For ZnTe (wurtzite), the question is what thickness of a film with (11-20) faces gives an ionisation energy of 5.36 eV, within 0.01 eV. Runs at different settings were calculated in VASP with PBEsol. No settings other than 6.4, 8.6, 10.7 and 12.8 Å can be used in the calculations.

At 6.4 Å, the first calculation gives 5.47 eV.

Since the first result was too high and it came from the setting at the very end of the range, the search had to move in the only direction left. This led to 10.7 Å, which gave 5.28 eV.

The results at 6.4 Å and 10.7 Å are on either side of the target. The next run is therefore at 8.6 Å, between them, and gives 5.36 eV.

This result is close enough to the target of 5.36 eV, and the search stops after three runs.